## Biaxial strain in the (0001) plane as a control on the volume per atom of SiO2 (P6_222)

At which biaxial strain in the (0001) plane would the volume per atom of SiO2 (P6_222) come to 14.08 Å³, within 0.01 Å³? We answered this with PBEsol runs in GPAW 26.7.0. Only the settings 0, +0.5, +1 and +1.5 % were accessible to the calculations.

We started at +1.5 %, which gave 14.18 Å³.

+0.5 % came next and gave 14.08 Å³. It was chosen because the value had been too high and stretching a crystal usually gives it more volume. This was within the tolerance, and the search ended after two runs.